# Crystals that contain hafnium: search by volume per atom

The goal is a volume per atom of 11.565 Å³, within 0.200 Å³, among 11 crystals that contain hafnium. We calculate candidates one by one with PET-OMAD-S in UPET 0.3.1. The table lists the mean atomic mass of each candidate, which is already known.

| candidate | structure | mean atomic mass (u) |
|---|---|---|
| HfO2 | C2/m | 70 |
| HfTiO4 | I4_1/amd | 48 |
| HfTaAlC | P-3m1 | 100 |
| Hf2TiB6 | R-3m | 52 |
| HfAlPd2 | I4/mmm | 105 |
| ZrHfTiN3 | P-3m1 | 60 |
| Hf3Ge3N8 | P-6 | 62 |
| Hf2Ag | I4/mmm | 155 |
| Zr2HfTiO8 | P-42m | 45 |
| ZrHfN2 | Pmmn | 74 |
| HfAlPd2 | P6_3/mmc | 105 |

Earlier results for crystals that contain hafnium show that those with a higher mean atomic mass mostly have a larger volume per atom. We use this to guide the choice.

1. We begin with Hf2TiB6 and obtain a volume per atom of 9.335 Å³.
2. Since the value is too low, we try ZrHfN2, which has a higher mean atomic mass (74 u). It gives 11.537 Å³.

That makes this crystal the one we want, and we stop here.